Selecting a crystal by effective hole mass from crystals that contain aluminium

The goal is an effective hole mass of 0.16 mₑ, with a tolerance of 0.01 mₑ. We go through 10 crystals that contain aluminium one at a time and calculate the effective hole mass with PBEsol+D3(BJ) in GPAW 26.7.0. The crystal structures come from a prior relaxation with PBEsol. From earlier calculations, the band gap of every candidate is already known:

| candidate | band gap (eV) |
|---|---|
| Al3Ga3SbAs3P2 (Cm) | 1.0 |
| Al2GaAs2P (P3m1) | 1.2 |
| AlGa2In2As4P (Cm) | 0.5 |
| AlGaInP3 (Imm2) | 1.4 |
| AlGa2In2As3P2 (Cm) | 0.6 |
| Al3InSbAs3 (Cm) | 0.9 |
| AlN (wurtzite) | 4.1 |
| AlGa4InAs6 (Cm) | 0.5 |
| Al2In2BAs5 (Cm) | 0.3 |
| Al2InAs2P (P3m1) | 0.9 |

The choice follows a trend in earlier results for crystals that contain aluminium: where the band gap is larger, the effective hole mass is mostly larger as well.

For the first candidate, Al2GaAs2P, the calculation yields an effective hole mass of 0.20 mₑ. To bring the result down toward the target, we choose a smaller band gap: Al3InSbAs3 with 0.9 eV, giving 0.16 mₑ. With this result, the crystal matches the target, and the search finishes.